For In2CoNi (P4/mmm), we search for the share of In replaced by Al at which the volume per atom equals 13.255 Å³ within 0.200 Å³. All runs use PBEsol in the unnamed code. Only 0, 25, 50, 75 and 100 % are available as settings for the runs.

At 100 %, the first calculation yields 11.497 Å³.

The first run uses the extreme setting and gives a value that is too low. Only settings on one side remain, so the search moves to 50 %, which gives 13.251 Å³.

That is close enough to the target 13.255 Å³, and the search ends. It takes two runs in total.